## Which of the crystals of space group P-3m1 has the wanted elastic constant C13

Question: which of 12 crystals of space group P-3m1 has an elastic constant C13 of 145.2 GPa, within 8.0 GPa? The elastic constant C13 is calculated with PET-OMAD-S in UPET, one candidate at a time.

The mean nearest-neighbour distance of each candidate is known from earlier calculations. The table lists them.

| candidate | mean nearest-neighbour distance (Å) |
|---|---|
| Zr2VC3 | 2.217 |
| NbGaTe2 | 2.894 |
| Ta3SiGe2 | 2.559 |
| Ba2TiSbS6 | 2.639 |
| HfMoCN | 2.224 |
| K2W3O9 | 2.049 |
| TaNbC2 | 2.251 |
| LaIn2N3 | 2.388 |
| ZrCu2Bi2 | 2.708 |
| La3C2I | 2.750 |
| NbBiTe2 | 2.965 |
| Al2CuAg | 2.492 |

For crystals of space group P-3m1, earlier results indicate that the elastic constant C13 is mostly lower where the mean nearest-neighbour distance is larger. The search uses this to decide which candidate to try. K2W3O9 is calculated first. It gives 157.8 GPa. Too high, so the search moves to a larger mean nearest-neighbour distance. Zr2VC3 has 2.217 Å and gives 144.2 GPa. This is the one that was looked for, with the target of 145.2 GPa met.